Using PET-OMAD-S in UPET 0.3.1, we calculate the shear modulus of 14 crystals that contain indium one by one until one comes within 2.00 GPa of 31.16 GPa.

We start from the mean nearest-neighbour distance of the candidates, which earlier calculations have already provided.

| candidate | mean nearest-neighbour distance (Å) |
|---|---|
| Al2In2As3P (Pmm2) | 2.4708 |
| Ga5In2Sb5P2 (Cm) | 2.5342 |
| Y2Sc4InN7 (Cm) | 2.2483 |
| InPt2 (cubic Laves) | 2.8056 |
| Li2InAg (Heusler) | 2.7690 |
| Al4InP5 (R3m) | 2.3800 |
| Ga2In3As2P3 (Imm2) | 2.4877 |
| InSb (wurtzite) | 2.8199 |
| AlIn4As5 (R3m) | 2.5793 |
| YIn2BN4 (I4/mmm) | 1.8719 |
| NbInO4 (P2/c) | 1.9555 |
| In2CuAsTe2 (I-4m2) | 2.6027 |
| ScTaInC (P6_3mc) | 2.4013 |
| Al2GaInSb4 (Pm) | 2.6747 |

The choice is guided by a trend seen in earlier results for crystals that contain indium: the ones with a larger mean nearest-neighbour distance mostly have a lower shear modulus. The first candidate is Ga5In2Sb5P2, and its shear modulus comes out as 26.16 GPa. To bring the value up, we choose a crystal with a smaller mean nearest-neighbour distance, namely Ga2In3As2P3 (2.4877 Å). The result is 31.53 GPa. This crystal meets the target of 31.16 GPa within the tolerance, and the search ends.